**Adjustment of pressure for a prescribed volume per atom of BaPd2P2 (P4/mmm)**

At which pressure does the volume per atom of BaPd2P2 (P4/mmm) reach 21.46 Å³, within 0.05 Å³? This is determined by calculations with CHGNet 0.3.0 in the chgnet package. No settings other than 0, 0.5, 1 and 2 GPa were considered in the calculations.

The value obtained in the first run, at 0 GPa, is 21.69 Å³. The next run used 0.5 GPa, which gave 21.43 Å³. This setting was chosen on the side indicated by physics, since pressure lowers the volume per atom and the preceding value was too high.

This value lies within the tolerance, so the search was concluded after two runs. From an interpolation between the runs, exactly 21.46 Å³ is expected at about 0.442 GPa.